Among 11 crystals of space group R3, we look for a density of 7.104 g/cm³. A deviation of up to 0.090 g/cm³ is accepted. Candidates are calculated one by one with CHGNet 0.3.0, using the chgnet package.

Each candidate has a known mean atomic mass, as follows:

```
candidate   mean atomic mass (u)
Mn2InBiO6                   53.0
HfTiNi2O6                   44.0
Sc2FeRuO6                   34.3
ZrFe2PbO6                   50.6
LaLuAl2O6                   46.4
LaScRuBiO6                  59.0
Al4Co3Ni                    42.9
Ni3TeO6                     40.0
ScMn2BiO6                   46.0
ScAl2GaO6                   26.5
TiAl2BiO6                   40.7
```

For crystals of space group R3, a higher mean atomic mass mostly means a higher density. We use this to choose the next candidate. We start with HfTiNi2O6. The result is 6.673 g/cm³. This is too low. So the next crystal should have a higher mean atomic mass. We take LaLuAl2O6, with mean atomic mass 46.4 u. It gives 7.157 g/cm³. This is the crystal we wanted. It took two runs.